## Matching a wanted maximum gap near the Fermi level within lead-doped crystals

One candidate at a time, r2SCAN+rVV10 calculations in the unnamed plane-wave code give the maximum gap near the Fermi level of 11 lead-doped crystals, until one reaches 3.1 eV within 0.1 eV.

For each candidate, the distance to the site's neighbours is already known from previous calculations:

```
candidate	crystal structure	defect	mean distance to neighbours (Å)
LiH	rock salt	Pb-doped, cell of 54 atoms	2.313
Ga3InS4	P3m1	Pb-doped, cell of 32 atoms	2.676
MnAl2O4	spinel	Pb-doped, cell of 28 atoms	2.276
ScTaO4	P2/c	Pb-doped, cell of 24 atoms	2.281
InCuO2	R-3m	Pb-doped, cell of 28 atoms	2.366
RbScO2	P6_3/mmc	Pb-doped, −4.5% biaxial strain in the (0001) plane, cell of 32 atoms	2.287
NbInO4	P2/c	Pb-doped, cell of 24 atoms	2.293
CdSiP2	I-42d	Pb-doped, cell of 40 atoms	2.791
LiTaO3	R3c	Pb-doped, cell of 40 atoms	2.131
Mg2InAgTe4	I-42m	Pb-doped, cell of 40 atoms	2.995
YGaO3	P6_3cm	Pb-doped, cell of 30 atoms	2.260
```

The choice of candidate follows a pattern seen earlier for lead-doped crystals. Where the distance to the site's neighbours is larger, the maximum gap near the Fermi level is mostly smaller.

For Pb-doped YGaO3, calculated first, the result is 1.7 eV. Too low. The next candidate should have a smaller distance to the site's neighbours, so we take Pb-doped LiTaO3 (2.131 Å). Its result is 3.1 eV. The search stops here, since this crystal meets the requirement. It took two runs.